**Search for the pressure that gives CdF2 (fluorite) the wanted Poisson's ratio**

Using UPET 0.3.1 with PET-OMAD-S, a series of runs for CdF2 (fluorite) was made to locate the pressure that gives a Poisson's ratio of 0.3932 to within 0.0008. Only the settings 0, 2.5, 5 and 10 GPa were accessible in the calculations.

At 0 GPa, the initial value is 0.3768. Here the opening run sat at a limit of the range and came out too low. The search therefore turns to the remaining side, where 5 GPa gives 0.3887. Moving in the same direction but further, to 10 GPa, yields 0.3927. Since this is within the tolerance, no further runs are needed, and the search is complete after three runs.